Which strain along [100] under uniaxial stress gives NiPt7Si6Ge2 (Pm) the wanted volume per atom

Target: a volume per atom of 14.740 Å³ for NiPt7Si6Ge2 (Pm), within 0.008 Å³. The strain along [100] under uniaxial stress is varied. Runs use LDA in VASP. Runs are available only at -1.6, -0.8, 0, +0.8 and +1.6 %.

First run: 0 %, giving 14.698 Å³.

Current value: too low. It is known that stretching a crystal usually gives it more volume. That points to +0.8 %, which gives 14.737 Å³. The run at +0.8 % gives 14.737 Å³, which meets the target. Total: two runs.